So here's the problem: for HgSe (zinc blende), what share of Hg replaced by Cd gives a longitudinal speed of sound of 3.103 km/s, to within 0.030 km/s? We'll work it out with PBE calculations in VASP. We can only run the calculation at a fixed set of settings, namely 0, 25, 50, 75 and 100 %.

We start at 25 % and get 2.970 km/s. That's under the target, and a single run doesn't show the direction. So we try 50 %, and that gives 3.106 km/s. That is within the tolerance, so the search ends here, after two runs. An interpolation between the runs puts an exact 3.103 km/s at roughly 49.4 %.